**Which of the crystals of four elements has the wanted bulk modulus**

Goal: among 10 crystals of four elements, find one whose bulk modulus is 278.2 GPa within 2.0 GPa. Method: PET-MAD-S 1.6 calculations in UPET, one candidate after another. From earlier calculations, the volume per atom of every candidate is already known:

| candidate | volume per atom (Å³) |
|---|---|
| MgAl2InSi2 (Pmn2_1) | 18.7 |
| GaIn4As3P2 (Imm2) | 26.2 |
| Ta2WCN2 (P-6m2) | 10.8 |
| Al3Ga3As4P2 (Cm) | 22.0 |
| Mg2MoAs2F (P-6m2) | 18.8 |
| Lu6ZnSnC2 (P4/mmm) | 20.7 |
| SrAgBiSe3 (P2_1/m) | 27.6 |
| Be2AlCuS4 (I-42m) | 16.4 |
| Mg2Hg2TeSe3 (P3m1) | 29.7 |
| Al6SbAs3P2 (P31m) | 23.1 |

To decide which candidate to try, we use what is known about crystals of four elements. Earlier results show that those with a larger volume per atom mostly have a lower bulk modulus.

First, Al3Ga3As4P2 is calculated. The result is a bulk modulus of 70.2 GPa. Too low. Following the rule of thumb, we pick Ta2WCN2, with a smaller volume per atom of 10.8 Å³. The result is 277.4 GPa. This matches the target of 278.2 GPa within the tolerance, so this crystal is the one we are looking for.